Calculations with PBE in VASP are used, one candidate at a time, to find which of 8 crystals that contain hafnium has a refractive index of 2.32 to within 0.01. Listed in the following table is the band gap of each candidate, as obtained in earlier calculations.

\begin{tabular}{lr}
\hline
candidate & band gap (eV) \\
\hline
BaHfAl2O6 (R32) & 3.130 \\
ZrHf3O8 (I-42m) & 4.426 \\
KLaHfTiO6 (F-43m) & 2.352 \\
Zr2HfSiO8 (P-4m2) & 1.642 \\
HfSnO4 (F-43m) & 3.672 \\
Sr2HfSnO6 (P4/mbm) & 2.667 \\
HfTiO4 (I-4m2) & 2.220 \\
Mg2HfTiO6 (Pmm2) & 2.771 \\
\hline
\end{tabular}

Earlier results for crystals that contain hafnium show that those with a larger band gap mostly have a lower refractive index. This guides the choice among the candidates. A first calculation for Sr2HfSnO6 yields 2.08. Too low a result points to a smaller band gap, and Zr2HfSiO8, at 1.642 eV, is calculated next, yielding 2.32. With this result inside the tolerance, the search among crystals ends after two runs.